Finding the right ionisation energy among films that contain indium

Among 10 films that contain indium, one was sought with an ionisation energy of 4.998 eV, within 0.020 eV. The PBEsol+D3(BJ) calculations, run in SIESTA 5.4.2, took one candidate at a time. All crystal structures had been relaxed beforehand using PBEsol.

The table below shows the band gap for every candidate, taken from earlier calculations.

\begin{tabular}{lrrr}
\hline
candidate & crystal structure & film & band gap (eV) \\
\hline
Ga4InSb4P(010) & Cm & 4.3 Å & 1.19 \\
NaInTe2(101) & I4/mcm & 10.8 Å & 0.89 \\
GaIn2P3(100) & I-4m2 & 4.0 Å & 1.58 \\
In5As2P3(11-20) & R3m & 4.2 Å & 1.72 \\
InGaZnO4(11-20) & R3m & 6.6 Å & 1.69 \\
GaInP2(100) & Pmn2\_1 & 6.0 Å & 0.61 \\
Ga2InSb2P(100) & I-4m2 & 4.3 Å & 0.41 \\
In5Sb3AsP(11-20) & R3m & 8.9 Å & 0.90 \\
GaIn3N4(010) & Cm & 5.2 Å & 0.51 \\
Al3GaInAs5(100) & Imm2 & 4.1 Å & 1.56 \\
\hline
\end{tabular}

Earlier results for films that contain indium showed that those with a larger band gap mostly had a higher ionisation energy, and this guided the choice.

1. The first candidate was InGaZnO4(11-20), with an ionisation energy of 6.377 eV.
2. The value was too high, pointing to a smaller band gap. The next candidate, GaIn3N4(010) with 0.51 eV, gave 5.151 eV.
3. That was too high, so the next candidate had a smaller band gap: Ga2InSb2P(100), with 0.41 eV. It gave 4.459 eV.

The search ended without a match. Judging by the results so far and the rule that had guided the search, the crystal we wanted should have had a band gap between 0.41 eV and 0.51 eV, yet none of the untried candidates fell in that range. The closest result, after three runs, was that of GaIn3N4(010), at 5.151 eV.